# Which of the crystals of 5 elements reaches the target density

The study searches 9 crystals of 5 elements for one with a density of 2.0 g/cm³, within 0.2 g/cm³. We compute the density for one candidate after another, using r2SCAN+D3(BJ) in the unnamed plane-wave code.

The table lists the mean atomic mass of each candidate, which is already known.

| candidate | structure | mean atomic mass (u) |
|---|---|---|
| H2C10SO2F4 | P-1 | 14 |
| H2SeC10O2F4 | P-1 | 16 |
| BeCu2GeTe3Se | P1 | 84 |
| ZnH10C10N2Cl4 | P2_1/c | 14 |
| Zn3Hg3Te2Se3S | P31m | 110 |
| CaCdCu2Sn4O8 | I4mm | 55 |
| Hg3BiSbS2Cl8 | Cm | 85 |
| TeH2C10O2F4 | P-1 | 19 |
| ZrHfNbVO8 | I-4 | 45 |

Earlier work on crystals of 5 elements shows the density mostly rising together with the mean atomic mass, so candidates with a higher mean atomic mass are expected to have a higher density.

The first candidate is H2SeC10O2F4, and its density comes out as 2.3 g/cm³.

Since the value lies above the target, we choose a lower mean atomic mass and calculate H2C10SO2F4 (14 u), which gives 2.0 g/cm³.

The search therefore ends with this crystal after two runs.